We look for a formation energy of −0.46 eV/atom, within 0.09 eV/atom, among 11 crystals of space group P-3m1. One crystal is calculated at a time. The method is MACE-MPA-0, and the program is MACE 0.3.16.

The following values of the mean nearest-neighbour distance were calculated earlier. There is one per candidate.

```
candidate,mean nearest-neighbour distance (Å)
Zr2Hf2CN3,2.3017
FePtSe2,2.5720
Hf3TiNb2N6,2.2126
Sr3TaNb2O9,2.1913
ZrMo2N3,2.1858
NbMoN2,2.2011
Ta3Nb3As4C2,2.4735
Hf4W2BN,2.4461
NaAlGaAgO4,2.0234
Fe3Co2Pt,2.4888
Ba2Li2Mg2O5,2.2804
```

Candidates are chosen with one trend in mind. In earlier results for crystals of space group P-3m1, those with a larger mean nearest-neighbour distance mostly show a higher formation energy.

1. The first crystal tried is Sr3TaNb2O9, with a formation energy of −2.96 eV/atom.
2. The value falls short of the target. The search moves to a larger mean nearest-neighbour distance. Fe3Co2Pt has 2.4888 Å and gives −0.06 eV/atom.
3. A linear estimate from the last two results points to a mean nearest-neighbour distance near 2.4478 Å. The closest remaining candidate is Hf4W2BN (2.4461 Å). Its result is −0.35 eV/atom.
4. This lies above the target. Next is Zr2Hf2CN3, whose mean nearest-neighbour distance is smaller, at 2.3017 Å. Its result is −1.52 eV/atom.

Result: none found. The mean nearest-neighbour distance sought lies between 2.3017 Å and 2.4461 Å, judging by the search rule and the data gathered. Every candidate inside that window has already been tried. The best result belongs to Hf4W2BN, at −0.35 eV/atom.